### Pressure as a handle on the volume per atom of Si3GeSn2 (I-4m2)

For Si3GeSn2 (I-4m2), the task is to tune the pressure until the volume per atom is 24.0 Å³ to within 0.1 Å³. The calculations were done with PBEsol in GPAW 26.7.0. Runs are limited to 0, 1, 2 and 3 GPa, and no other settings are available.

The first run, at 0 GPa, gives 25.0 Å³.

As the value is too high and pressure lowers the volume per atom, the search shifts to 1 GPa. That run gave 24.7 Å³.

A straight line through the last two runs hits the target at about 3.3 GPa. The nearest setting available is 3 GPa, which gives 24.0 Å³.

That sits within the tolerance of the target, so no further runs are needed. Total: three runs.

Below is the full list of runs, in the same order as they were carried out.

| pressure (GPa) | volume per atom (Å³) |
|---|---|
| 0 | 25.0 |
| 1 | 24.7 |
| 3 | 24.0 |